## Search over biaxial strain in the (0001) plane for a chosen mean nearest-neighbour distance of GaIn3Se3S (P3m1)

For GaIn3Se3S (P3m1) we search for the biaxial strain in the (0001) plane that gives a mean nearest-neighbour distance of 2.560 Å within 0.002 Å. Each run is a PET-MAD-S 1.6+D3(BJ) calculation in UPET. Only -2, -1, 0, +1 and +2 % are available as settings for a run.

We start at -2 % and get 2.550 Å.

The current result is too low. It helps to recall that stretching a crystal usually moves its atoms apart. Following that, we moved to -1 %, with a result of 2.560 Å.

That is close enough to 2.560 Å to count, so the search ends after two runs.